To find the biaxial strain in the (0001) plane that gives YSc6N7 (R-3m) a mean nearest-neighbour distance of 2.256 Å (within 0.001 Å), we ran a series of PBEsol calculations in VASP. Keep in mind that the calculations are available at -1.5, -1, -0.5 and 0 % and at no other settings.

At 0 %, the result is 2.258 Å. The current value is too high, and stretching a crystal usually moves its atoms apart. This points to −0.5 % as the next setting. The run gives 2.252 Å. This search finds no acceptable setting. The results for the adjacent settings −0.5 % and 0 % lie on either side of 2.256 Å, and both fall outside the tolerance. 0 % is closer, with 2.258 Å. By linear interpolation, the target corresponds to roughly −0.17 %.